### Biaxial strain in the (001) plane as a handle on the band gap of Ge2CO2 (I-4m2)

We look for the biaxial strain in the (001) plane at which Ge2CO2 (I-4m2) has a band gap of 1.374 eV, within 0.008 eV, using PBE+D3(BJ) in VASP 6.6.1. We can run the calculations at -0.5, 0, +0.5 and +1 %, and at no other settings.

At 0 %, the first result is 1.425 eV. The value is above the target. Since one run gives no direction, we try +1 % next, which gives 1.351 eV.

A straight line through the last two runs reaches the target at about +0.69 %. The nearest available setting is +0.5 %, which gives 1.390 eV. There is no setting that works here. The target of 1.374 eV falls between the results for +0.5 % and +1 %, two neighbouring settings, and both miss it by more than the tolerance. +0.5 % is nearer, at 1.390 eV. A straight-line estimate gives about +0.71 %.